### Selection of a crystal from crystals that contain carbon by its density

Target: a density of 4.78 g/cm³, within 0.40 g/cm³. Candidates: 14 crystals that contain carbon. Each is calculated in turn with PET-OMat-S in UPET. Known mean atomic masses of the candidates:

```
candidate   structure  mean atomic mass (u)
ScAl3C3         P-6m2                 23.13
Co2Ir2C        P4/mmm                102.86
MoC            P6_3mc                 53.98
NbVCN            P3m1                 42.47
Si3Ge2PbC2       P3m1                 57.59
Zr3CN2           Immm                 52.28
Nb4GeC3      P6_3/mmc                 60.04
La2C3           I-43d                 62.77
NbGaGeC          P3m1                 61.82
CoIr3C         P4/mmm                129.52
Lu3InC          Pm-3m                130.35
Ta3P2C            R32                102.80
TiTaAlC         P-3m1                 66.95
MnCrC2           Amm2                 32.74
```

Earlier results for crystals that contain carbon show a trend. Those with a higher mean atomic mass mostly have a higher density. This guides the choice of candidates. The first calculation is for MoC. The result is 7.44 g/cm³. Too high. The next pick is ScAl3C3, whose mean atomic mass is lower, at 23.13 u. It gives 2.82 g/cm³. The target should lie near a mean atomic mass of 36.22 u, by a straight line through the last two results. MnCrC2 has 32.74 u, the nearest value left. The calculation gives 6.91 g/cm³. Outcome: no crystal found. Range expected for the mean atomic mass: 23.13 u to 32.74 u. This range follows from the results so far and the search rule. No untried candidate lies within it. Closest result: 2.82 g/cm³, obtained for ScAl3C3. Runs made in total: three runs.